# Picking from crystals of space group Cm by effective electron mass

The question now is which of 11 crystals of space group Cm has an effective electron mass of 0.34 mₑ, to within 0.01 mₑ. I calculate the effective electron mass with PBEsol in VASP, one candidate at a time.

For each candidate the minimum direct gap is already available from earlier calculations. I list them here.

```json
[
  {"candidate": "YGaN2", "minimum direct gap (eV)": 1.366},
  {"candidate": "Mg2ZnCdTe4", "minimum direct gap (eV)": 1.379},
  {"candidate": "Cd4TeSe3", "minimum direct gap (eV)": 0.313},
  {"candidate": "K4AgAuSbAs", "minimum direct gap (eV)": 1.135},
  {"candidate": "AlInSe3", "minimum direct gap (eV)": 1.091},
  {"candidate": "Si5GeC6", "minimum direct gap (eV)": 1.506},
  {"candidate": "Al5GaSb6", "minimum direct gap (eV)": 0.805},
  {"candidate": "Be5HgTe6", "minimum direct gap (eV)": 1.875},
  {"candidate": "Al3Ga2P4N", "minimum direct gap (eV)": 1.080},
  {"candidate": "Mg2ZnHg2Te5", "minimum direct gap (eV)": 0.671},
  {"candidate": "K4AgAuBiSb", "minimum direct gap (eV)": 1.175}
]
```

Within crystals of space group Cm, earlier results point to a trend: the minimum direct gap and the effective electron mass mostly increase together. I choose the next candidate with this in mind.

My first choice is AlInSe3, with a result of 0.14 mₑ. Too low, then. I move to Be5HgTe6, whose minimum direct gap is larger at 1.875 eV, and get 0.34 mₑ. The result lies within the tolerance of the target, which makes this the crystal I wanted.